Sought: a crystal among 13 crystals that contain antimony whose effective electron mass is 0.354 mₑ, within 0.020 mₑ. The effective electron mass is obtained with PBE in VASP 6.6.1, for one candidate at a time. The band gap of each candidate, known from earlier calculations, is listed in the following table.

```
candidate,band gap (eV)
Li2MgSb2O7 (I4/mmm),0.87
HgSbAsO6 (P312),0.43
Al5BiSb4 (I-4m2),0.85
Al2GaInSb4 (I-42m),0.37
Hf2AgSbO6 (R3),2.86
Li2BiSbO6 (R3),1.62
K2AgSbS4 (Fddd),1.51
Al3Ga2Sb3As2 (Cm),0.34
K2TaSbO6 (P4/mmm),0.32
Cs3BiSbI9 (P3m1),1.79
Al2GaSbAs2 (I-4m2),0.74
Al5Ga3Sb2As6 (Cm),0.56
Al3InSb2As2 (Cmm2),0.43
```

The choice was guided by earlier results for crystals that contain antimony, in which the effective electron mass is mostly larger where the band gap is larger. K2AgSbS4 is calculated first. An effective electron mass of 0.402 mₑ is obtained. Since the value is too high, a candidate with a smaller band gap is chosen. Al5BiSb4 (0.85 eV) gives 0.055 mₑ. Since the value is too low, a candidate with a larger band gap is chosen. Li2MgSb2O7 (0.87 eV) gives 0.342 mₑ. The target 0.354 mₑ is thereby met, so this crystal was taken as the one looked for.